The question is which of 15 crystals that contain rhenium has a density of states near the Fermi level of 0.56 states/eV per atom, within 0.02 states/eV per atom. I calculate the density of states near the Fermi level for one candidate at a time with LDA in GPAW.

From earlier calculations I already have the mean nearest-neighbour distance for every candidate:

| candidate | structure | mean nearest-neighbour distance (Å) |
|---|---|---|
| ReMoSe2S2 | P3m1 | 2.4132 |
| ReWS4 | P-6m2 | 2.3792 |
| ReMoTe4 | P-6m2 | 2.6723 |
| Ru9Re | P-6m2 | 2.6136 |
| ReB3 | R-3m | 1.8177 |
| ReB2 | P6_3/mmc | 1.9372 |
| ReC2 | P6_3/mmc | 2.0895 |
| Al2Re | P6_3/mmc | 2.5082 |
| Re2Te2SeS | P3m1 | 2.5130 |
| Re2B | I4/mcm | 2.3046 |
| Pt9Re | P-6m2 | 2.7053 |
| ReMoS4 | P-6m2 | 2.3754 |
| Re2TeSeS2 | P3m1 | 2.4585 |
| Re3B | Cmcm | 2.2047 |
| ReMoSe2C2 | P2/m | 2.1592 |

Earlier results for crystals that contain rhenium show that those with a larger mean nearest-neighbour distance mostly have a higher density of states near the Fermi level. I use this to guide the choice of the next candidate.

1. I begin with Re2TeSeS2 and obtain a density of states near the Fermi level of 0.82 states/eV per atom.
2. The value is above the target. I move to Re3B, whose mean nearest-neighbour distance is smaller (2.2047 Å), and obtain 0.55 states/eV per atom.

This is the crystal sought. The search is complete.